The task is to find the strain along [001] under uniaxial stress at which the band gap of MgSe (rock salt) reaches 1.62 eV, within 0.01 eV. This is answered by calculations with PBEsol in VASP. A run may be performed at each of the settings 0, +1.2, +2.4 and +3.6 %, but at no other setting.

The initial calculation at 0 % yields 1.77 eV. The first run, at the extreme setting, gave a value that was too high, which leaves only one direction open. The run at +1.2 % comes next and yields 1.69 eV.

Drawing a straight line through the last two points puts the target near +2.2 %. The next run is therefore made at +2.4 %, the nearest available setting, and gives 1.62 eV. This result is acceptable within the tolerance, which ends the search.